Biaxial strain in the (0001) plane required for a target mean nearest-neighbour distance in Zn2SiSnO6 (R3)

The aim was a mean nearest-neighbour distance of 1.8794 Å for Zn2SiSnO6 (R3), with a tolerance of 0.0010 Å, reached by varying the biaxial strain in the (0001) plane. All runs were done in VASP at the PBEsol level. Runs were available for 0, +0.8, +1.6 and +2.4 %, and only for these.

At 0 %, the starting point, the result was 1.8755 Å. It is known that stretching a crystal usually moves its atoms apart. With the value too low, +1.6 % was chosen next and gave 1.8879 Å. The straight line through the last two points crossed the target at about +0.50 %. At +0.8 %, the nearest setting, the result was 1.8817 Å. Between the neighbouring settings 0 % and +0.8 %, the results bracketed the target of 1.8794 Å, yet neither lay within the tolerance. The nearer of the two was +0.8 %, at 1.8817 Å. Interpolating in a straight line gave about +0.50 % for the target.